The question was at which biaxial strain in the (001) plane the in-plane stress of TaNb3S8 (P2/m) reaches 2.537 GPa, within 0.300 GPa. It was answered by calculations with PBEsol in VASP. Calculations are restricted to the settings -1.5, -0.75, +0.75 and +1.5 %, and no others can be run.

A first run was made at -1.5 % and gave -2.721 GPa. So far the value is too low. The next setting, +0.75 %, was picked on the side indicated by the fact that more stretching needs more tensile stress, and it gave 1.300 GPa. The last two runs, joined by a straight line, reach the target at about +1.44 %. The run at +1.5 %, the nearest available setting, gave 2.554 GPa. This lies within the tolerance, and the search was stopped after three runs.

All runs described above are listed below in the order in which they were made.

```
strain (%)  in-plane stress (GPa)
-1.5                       -2.721
0.75                        1.300
1.5                         2.554
```